The task is to find, among 10 films with (11-20) faces, one whose surface energy equals 0.43 J/m² within 0.10 J/m². Each candidate is calculated in turn with the unnamed code at the PBEsol level.

Values of the mean nearest-neighbour distance are available for all candidates from earlier calculations. They are set out in the following table.

```
candidate	crystal structure	film	mean nearest-neighbour distance (Å)
MgTiO3(11-20)	R3c	7.6 Å	1.87
MgGeN2(11-20)	P3m1	16.0 Å	1.86
Al3Cu2(11-20)	P-3m1	8.2 Å	2.47
TaSi3C4(11-20)	P3m1	4.7 Å	1.85
TiV2C2(11-20)	R-3m	7.3 Å	1.96
LaAlSi2(11-20)	P-3m1	6.2 Å	2.59
CdSnO3(11-20)	R3c	11.1 Å	2.06
AlGaSbP(11-20)	R3m	8.3 Å	2.43
KHgAs(11-20)	P6_3/mmc	6.8 Å	2.79
TiTaC2(11-20)	R-3m	7.7 Å	2.11
```

The choice is guided by earlier results for films with (11-20) faces, in which the surface energy is mostly lower where the mean nearest-neighbour distance is larger.

For TiTaC2(11-20), the first candidate, a surface energy of 3.85 J/m² is calculated.

Too high a value calls for a larger mean nearest-neighbour distance, and LaAlSi2(11-20), with 2.59 Å, is calculated next, yielding 1.07 J/m².

By a straight line through the last two points, the target lies near a mean nearest-neighbour distance of 2.70 Å. KHgAs(11-20), with 2.79 Å, comes closest and gives 0.42 J/m².

This crystal is accordingly taken as the one that was looked for, and no further crystals are examined.